### The mean nearest-neighbour distance of GaInSeS (P-6m2) as a function of pressure

This search seeks the pressure for which GaInSeS (P-6m2) has a mean nearest-neighbour distance of 2.464 Å, with a tolerance of 0.003 Å. Each run is a PBE+D3(BJ) calculation performed in CP2K 2026.2. Within this study, a crystal can be evaluated at 0, 2, 4 and 6 GPa only.

The initial setting is 0 GPa. This gives 2.515 Å. So far the value is too high. It is known that pressure usually brings the atoms closer together. The search therefore moves to 2 GPa, and the result is 2.494 Å. The last two results, joined by a straight line, point to about 4.9 GPa. Calculation at the nearest available setting, 4 GPa, returns 2.478 Å. According to a linear estimate based on the last two runs, the target should be met at about 5.8 GPa. At 6 GPa, the nearest setting that can be used, the result is 2.463 Å. This is within the tolerance around the target, and no further runs are needed. The search required four runs in total.